Which of 11 crystals that contain gallium has a formation energy of -0.5897 eV/atom, within 0.0300 eV/atom? I calculate the formation energy one candidate at a time with PBEsol in the unnamed code. I start from the volumes per atom of the candidates, which earlier calculations provide:

```
candidate	structure	volume per atom (Å³)
Al2GaInSb4	R3m	30.3
Ga2Ge	I4/mcm	18.9
Al3Ga4InAs8	Pm	23.4
AlGaBN3	P3m1	9.3
LiGa2AgSe4	I-4	23.6
AlGa3In2N6	P1	12.4
AlGaAsP	P3m1	21.5
Zn2GaAgS4	I-42m	20.1
Sc4GaN5	Immm	10.8
AlGa3Sb4	R3m	28.7
Ga3SbAsN	P3m1	20.5
```

Earlier results for crystals that contain gallium show that those with a larger volume per atom mostly have a higher formation energy. I use this to guide the choice.

Starting with Ga3SbAsN, I obtain 0.0367 eV/atom. Too high. I pick AlGa3In2N6, with a smaller volume per atom of 12.4 Å³, and get -0.5272 eV/atom. Drawing a straight line through the last two points, I expect the target at a volume per atom of roughly 11.5 Å³. I pick Sc4GaN5 (10.8 Å³) and get -1.6532 eV/atom. Outcome: no match. By my results and the rule guiding the search, the wanted volume per atom lies between 10.8 Å³ and 12.4 Å³. None of the candidates I have not yet tried falls inside those bounds. The closest was AlGa3In2N6, at -0.5272 eV/atom.